The question addressed here is which of 16 crystals of four elements reaches a formation energy of -1.89 eV/atom, allowing a deviation of 0.09 eV/atom. Candidates were calculated singly with PBEsol in VASP 6.6.1. The following table lists the mean nearest-neighbour distance of each candidate, taken from earlier calculations.

| candidate | structure | mean nearest-neighbour distance (Å) |
|---|---|---|
| Ta2V2CN3 | C2/m | 2.0912 |
| Zn2SnSeS2 | Imm2 | 2.5648 |
| Ta2W2C3N | Fmm2 | 2.1951 |
| Zn2Hg2Te3S | Pm | 2.5702 |
| CaMgCr4O8 | F-43m | 1.9970 |
| WSiGe2O8 | C2 | 1.7075 |
| Ga2B2Sb3P | R3m | 2.2564 |
| GaBAsN | Cm | 1.8063 |
| InCuPdBi | P3m1 | 2.6707 |
| In6Sb2AsP3 | Pm | 2.6020 |
| TaNbBi2O8 | P2/c | 1.9355 |
| Li2TaSbO6 | R3 | 1.9677 |
| ZnCd3Hg4Te8 | Cm | 2.7680 |
| Pd4Te3SeS4 | P1 | 2.3662 |
| PtIrSiGe | P4mm | 2.4746 |
| ScGaIn2N4 | P3m1 | 2.0526 |

Earlier results for crystals of four elements show that those with a larger mean nearest-neighbour distance mostly have a higher formation energy. This tendency guides the choice of the next candidate. Starting with GaBAsN, the result is -0.21 eV/atom. The next candidate is WSiGe2O8, selected for its smaller mean nearest-neighbour distance of 1.7075 Å, since the previous value was too high. Its result is -1.88 eV/atom. This crystal meets the target within the tolerance and is the one sought.